The task: find the biaxial strain in the (001) plane at which ZrSO (P4/nmm) has a band gap of 0.716 eV, give or take 0.010 eV. Calculations with PBE, run in VASP, will answer it. You cannot pick any value you like here. Runs are possible at -1, 0, +1 and +2 %, and at no other settings.

Starting at 0 %, the result is 0.790 eV.

That is too high. With only one run, we do not yet know which way to go, so a second run is made at +2 %. It gives 0.942 eV.

Using a straight line through the two latest results, the estimate is about -1.0 %. The closest setting we can use is -1 %, and it yields 0.714 eV.

Since this lies within the tolerance, no further runs are needed.